Tuning the volume per atom of WO3 (ReO3 type) by biaxial strain in the (001) plane

The question is which biaxial strain in the (001) plane gives WO3 (ReO3 type) a volume per atom of 13.29 Å³, within 0.04 Å³. It was answered by calculations with PBEsol in ABINIT 10.8.3. Bear in mind that we can only look at -1.5, -0.75, 0, +0.75 and +1.5 %, since those are the settings for which runs can be done here.

Starting from 0 %, the first result is 13.67 Å³. The value so far is too high. Since stretching a crystal usually gives it more volume, the next setting to try is -0.75 %, which gives 13.48 Å³.

From the last two runs, a linear estimate places the target at about -1.50 %. At -1.5 %, the closest available setting, the result is 13.29 Å³. That is close enough to the target of 13.29 Å³, and the search ends.